The question is at which share of Zn replaced by Mg the formation energy of KZn4AsO3 (P-6m2) reaches -1.343 eV/atom, within 0.040 eV/atom. Calculations with PBE in VASP 6.6.1 answer it. Only the settings 0, 25, 50, 75 and 100 % are available for runs.

The first run, at 0 %, gives -0.937 eV/atom.

The first setting tried was the outermost one available. The value it produced was too high. Only one direction is left open. The next run uses 25 % and returns -1.120 eV/atom.

Drawing a straight line through the last two results gives about 55 %. The closest setting available is 50 %. It yields -1.353 eV/atom.

The result matches the target of -1.343 eV/atom within the tolerance. The search stops after three runs.